## Matching a target work function within a set of films that contain phosphorus

Out of 12 films that contain phosphorus, which one has a work function of 5.143 eV, to within 0.080 eV? I calculated the candidates one by one with r2SCAN in VASP.

The mean nearest-neighbour distance values below come from earlier calculations, one for each candidate.

| candidate | crystal structure | film | mean nearest-neighbour distance (Å) |
|---|---|---|---|
| NiSi2P3(100) | Imm2 | 5.2 Å | 2.2023 |
| TaAsP(100) | C2/m | 8.0 Å | 2.5019 |
| GaP(0001) | R-3m | 19.1 Å | 2.3016 |
| GaBP2(11-20) | R3m | 5.3 Å | 2.0343 |
| NbP2(100) | C2/m | 3.9 Å | 2.2976 |
| SrSnP(100) | P4/nmm | 8.6 Å | 2.6310 |
| NiP2(001) | C2/c | 12.1 Å | 2.1770 |
| CrP2(100) | C2/m | 3.5 Å | 2.2726 |
| Ru2P(111) | antifluorite | 15.8 Å | 2.3748 |
| TaNbAsP(010) | Imm2 | 5.1 Å | 2.4909 |
| In2AsP(11-20) | R-3m | 7.8 Å | 2.6316 |
| Na3P(10-10) | P6_3/mmc | 8.5 Å | 2.6940 |

Among films that contain phosphorus, the earlier results show a trend: a larger mean nearest-neighbour distance mostly comes with a smaller work function. This tells us where to look. Starting with SrSnP(100), the calculated work function is 3.289 eV. This is too low. Going to a smaller mean nearest-neighbour distance leads to NiP2(001), at 2.1770 Å, which gives 5.093 eV. This crystal matches the target within tolerance, which ends the search.